Which share of S replaced by Se gives GaAg2BS4 (I-4) the wanted effective electron mass

Runs with HSE06 in the unnamed code are used to locate the share of S replaced by Se at which the effective electron mass of GaAg2BS4 (I-4) equals 0.225 mₑ, within 0.004 mₑ. Only the following settings are open for runs: 0, 25, 50, 75 and 100 %.

Run 1, at 50 %, gives 0.181 mₑ. Too low. One run does not show which way to go, so a second run at 100 %: 0.140 mₑ. Wrong direction. Run at 25 %, on the other side, gives 0.201 mₑ. Same direction, further: run at 0 %, giving 0.222 mₑ. That meets the target 0.225 mₑ within tolerance. Search stopped after four runs.

All runs described above are listed below in the order they were made.

| share replaced (%) | electron mass (mₑ) |
|---|---|
| 50 | 0.181 |
| 100 | 0.140 |
| 25 | 0.201 |
| 0 | 0.222 |